Among 9 crystals of space group C222_1, one with a Debye temperature of 335 K, within 8 K, was sought by calculating candidates in sequence with UPET and PET-MAD-S 1.6.

For each candidate, the volume per atom was already available from earlier calculations. These values are as follows.

```
candidate   volume per atom (Å³)
Si2Ge3Sn                   23.57
BaSrSi4                    24.30
Si4GeSn                    22.78
In3SbP2                    28.47
AlGaInSb2P                 27.74
BaCaSi4                    23.31
AlGa2Sb2As                 26.84
Al3AsP2                    21.29
AlGa2AsN2                  14.30
```

Earlier results for crystals of space group C222_1 show that those with a larger volume per atom mostly have a lower Debye temperature, and I used this to guide the choice.

I began with In3SbP2, which gave 249 K. To bring the value up, I chose BaSrSi4, whose volume per atom is smaller at 24.30 Å³. Its result was 323 K. From the last two results, a linear estimate pointed to a volume per atom of about 23.62 Å³. Among the remaining candidates, Si2Ge3Sn was closest, with 23.57 Å³, and its result was 339 K. With this result inside the tolerance, this crystal is the one sought, found after three runs.